**Controlling the uniaxial stress of LaLuO3 (P3m1) by strain along [0001] under uniaxial stress**

For LaLuO3 (P3m1), we seek the strain along [0001] under uniaxial stress at which the uniaxial stress comes to 0.92 GPa within 0.20 GPa, using AM05 calculations in Quantum ESPRESSO 7.5. Calculations are available only at -1.6, -0.8, +0.8 and +1.6 %, so the answer must be chosen from these settings.

Starting at +1.6 % gives 1.74 GPa. The value so far is too high. Since more stretching needs more tensile stress, the next run uses -0.8 %, which gives -0.88 GPa. A straight line through the last two runs reaches the target near +0.85 %. The nearest available setting, +0.8 %, gives 0.88 GPa. This meets the target of 0.92 GPa within the tolerance, and no further runs are needed.